Searching crystals that contain bismuth for a crystal with the effective electron mass I need

Here 15 crystals that contain bismuth are screened for an effective electron mass of 0.14 mₑ, with a tolerance of 0.02 mₑ, by calculating one candidate after the other with r2SCAN in VASP.

For each candidate, the minimum direct gap is known from previous calculations and is shown below.

<table>
<tr><th>candidate</th><th>structure</th><th>minimum direct gap (eV)</th></tr>
<tr><td>NaTi2BiO6</td><td>C2/m</td><td>3.23</td></tr>
<tr><td>Bi3AsTe5Se</td><td>Cm</td><td>0.75</td></tr>
<tr><td>Ba2TaBiO6</td><td>R-3</td><td>2.93</td></tr>
<tr><td>Ta2PbBi2O9</td><td>I4/mmm</td><td>3.18</td></tr>
<tr><td>InAu2BiO4</td><td>P-3m1</td><td>1.69</td></tr>
<tr><td>Tl2SnBiAsS6</td><td>P3</td><td>1.41</td></tr>
<tr><td>GaBiO3</td><td>Cm</td><td>3.41</td></tr>
<tr><td>LiBiO3</td><td>R3c</td><td>1.16</td></tr>
<tr><td>LuBi2ClO4</td><td>P4/mmm</td><td>2.04</td></tr>
<tr><td>BaSrScBiO6</td><td>R3</td><td>2.45</td></tr>
<tr><td>Li2BiSbO6</td><td>P4/m</td><td>1.14</td></tr>
<tr><td>LaAg2BiSe2O2</td><td>P4mm</td><td>0.84</td></tr>
<tr><td>Al2BiSe4</td><td>P4/nnc</td><td>2.69</td></tr>
<tr><td>GeBi2Te2S2</td><td>Cm</td><td>0.45</td></tr>
<tr><td>In2BiSe4</td><td>P4/nnc</td><td>2.05</td></tr>
</table>

For crystals that contain bismuth, earlier results show that the effective electron mass is mostly larger where the minimum direct gap is larger, so the search follows that trend. First up is GaBiO3, with a result of 0.38 mₑ. The result is too high, so a crystal whose minimum direct gap is smaller comes next. That is Al2BiSe4 (2.69 eV), which gives 0.57 mₑ. For Al2BiSe4 the value went the wrong way despite the rule of thumb, which shows that the minimum direct gap alone does not decide the outcome. Even so, the search goes on. As the result lies above the target, the search continues with Tl2SnBiAsS6, where the minimum direct gap is smaller at 1.41 eV, and obtains 0.41 mₑ. As the result lies above the target, the search continues with Bi3AsTe5Se, where the minimum direct gap is smaller at 0.75 eV, and obtains 0.15 mₑ. Since this meets the target value 0.14 mₑ, the search is finished.